We determine the biaxial strain in the (100) plane at which the density of ZrHfGe2O8 (P2) reaches 6.162 g/cm³ to within 0.005 g/cm³, using r2SCAN calculations performed with GPAW. The set of settings at which runs were possible comprises -1, -0.5, 0, +0.5 and +1 % and no others.

At -0.5 %, the first result is 6.191 g/cm³.

The value obtained so far is too high. Since stretching a crystal usually lowers its density, the next run used 0 %, which gave 6.164 g/cm³.

This meets the target: at 0 %, the value is 6.164 g/cm³, after two runs in total.